Strain along [1-100] under uniaxial stress as a control on the volume per atom of NaAlO2 (R-3m)

Which strain along [1-100] under uniaxial stress gives NaAlO2 (R-3m) a volume per atom of 9.49 Å³, within 0.01 Å³, is the question here, and calculations with PBE+D3 in CP2K settle it. Runs are available at -1, -0.5, 0, +0.5 and +1 % and at no other settings.

We begin at 0 % and obtain 9.46 Å³. The value so far is too low. Since stretching a crystal usually gives it more volume, the search moves to +0.5 %, which gives 9.49 Å³. With this result inside the tolerance, the search concludes.